Finding the pressure that gives Sc (hcp) a chosen Fermi velocity

The question is which pressure brings the Fermi velocity of Sc (hcp) to 2.544 ×10⁵ m/s, within 0.010 ×10⁵ m/s. Calculations with PBE in CP2K 2026.2 answer it. The set of possible settings is limited to 0, 1.5, 3 and 4.5 GPa.

The search starts at 0 GPa. The result is 2.333 ×10⁵ m/s. The first setting lay at the edge of the range. The resulting value was too low. The search could only continue in one direction. It continued with 1.5 GPa. The value there is 2.402 ×10⁵ m/s. A straight line through the last two runs reaches the target near 4.6 GPa. The nearest available setting is 4.5 GPa. It gives 2.539 ×10⁵ m/s. The result lies within the tolerance. No further runs are needed.